At which share of Ge replaced by Si does the volume per atom of ZnGeN2 (P2_1/c) reach 11.653 Å³, within 0.060 Å³? We answer this with r2SCAN calculations in the unnamed plane-wave code. The accessible settings are restricted to 0, 25, 50, 75 and 100 %.

At 50 %, the result is 11.364 Å³. The result lies below the target. To find the direction, we calculate at 75 % and obtain 11.086 Å³. Linear estimation puts the target at about 24 %. The nearest setting available is 25 %, giving 11.651 Å³. The result lies within tolerance, so the search stops after three runs.